Using the unnamed code and RPBE+D4, a series of runs was performed on Mg2ZnO3 (P-3m1) to locate the strain along [0001] under uniaxial stress at which its static permittivity equals 13.7 within 0.1. Runs can be carried out at -3.6, -2.4, -1.2 and 0 % and at no other settings.

The search begins at 0 %, where the result is 15.0. With the first run at the outermost setting and its value too high, only settings on the opposite side are left to consider. The next run, at -1.2 %, gives 14.5. A linear estimate from the last two results places the target near -3.1 %, so the next run is made at -3.6 %, yielding 13.7. This result is close enough to the target, within the stated tolerance, and the search ends at this point.